A prescribed lattice parameter b for Ta2O5 (Cmmm) and the share of O replaced by H required to reach it

It is asked at which share of O replaced by H the lattice parameter b of Ta2O5 (Cmmm) reaches 12.9767 Å, within 0.0300 Å. The question is answered by calculations with r2SCAN in the unnamed plane-wave code. The settings open to calculation are restricted to 0, 5, 10 and 20 %.

A value of 12.4641 Å results from the first run, at 20 %. A value that is too low was obtained in the first run, which used the end point of the range of settings. The remaining settings all lie on one side of it, and 5 % is taken next. It gives 13.0285 Å.

The results at 5 % and 20 % bracket the target. A run is therefore made at 10 %, between them, and yields 12.8905 Å. Although the results for the neighbouring settings 5 % and 10 % lie on either side of the target of 12.9767 Å, both fall outside the tolerance. The best available result is therefore that for 5 %, namely 13.0285 Å. If the result is assumed to vary linearly between 5 % and 10 %, the target corresponds to about 6.9 %.